Target: a mean nearest-neighbour distance of 2.23 Å for ScN (rock salt), within 0.01 Å, set by biaxial strain in the (001) plane. Runs use AM05 in VASP 6.6.1. Settings other than -3.6, -2.4, -1.2 and 0 % are not available.

At -3.6 %, the first result is 2.16 Å. The value so far is too low. Since stretching a crystal usually moves its atoms apart, the next setting is -2.4 %, which gives 2.18 Å. The last two runs, joined by a straight line, reach the target at about +0.6 %. The run at 0 %, the nearest setting, yields 2.24 Å. This meets the target within the tolerance, and no further runs are needed.